The search concerns 10 crystals of space group Cm. The aim is to find one with a Young's modulus of 76 GPa ± 1 GPa, calculating the candidates one at a time with GFN1-xTB in tblite.

For each candidate, the mean nearest-neighbour distance is already available from previous calculations.

\begin{tabular}{lr}
\hline
candidate & mean nearest-neighbour distance (Å) \\
\hline
AlInP2 & 2.424 \\
Al5InAs2P4 & 2.407 \\
Al4Ga4As5PN2 & 2.185 \\
Al2Ga4SbAs3P2 & 2.435 \\
Al4Ga2As5P & 2.412 \\
B8P3N5 & 1.673 \\
In7As2P3N2 & 2.428 \\
AlGa3SbAs3 & 2.484 \\
AlGa2In3As3P3 & 2.450 \\
AlGa6Sb2As5 & 2.496 \\
\hline
\end{tabular}

Previous results for crystals of space group Cm relate the two properties. Those with a larger mean nearest-neighbour distance mostly have a lower Young's modulus, and this directs the choice.

1. For the first candidate, Al4Ga2As5P, the calculated Young's modulus is 80 GPa.
2. To bring the value down, a candidate with a larger mean nearest-neighbour distance is taken: AlInP2, at 2.424 Å. The result is 80 GPa.
3. A value above the target calls for a larger mean nearest-neighbour distance. The choice is Al2Ga4SbAs3P2, whose mean nearest-neighbour distance is 2.435 Å, and its result is 76 GPa.

This crystal fulfils the condition. The search ends after three runs.